For Ag2Mo5 (Fmmm), we look for the biaxial strain in the (001) plane at which the mean nearest-neighbour distance equals 2.6393 Å within a tolerance of 0.0030 Å. The answer is found by running PET-OMat-S calculations in UPET at several settings. Runs can be carried out at -2.25, -1.5, -0.75 and 0 % and at no other settings.

A first calculation at 0 % returns 2.7012 Å.

The result up to here was too high. Given that stretching a crystal usually moves its atoms apart, the appropriate next setting was -0.75 %, and it gave 2.6810 Å.

From a straight line through the previous two points, the target should lie at about -2.30 %. The run at -2.25 %, the closest setting available, returns 2.6405 Å.

With this the search was complete, since the result is within the tolerance.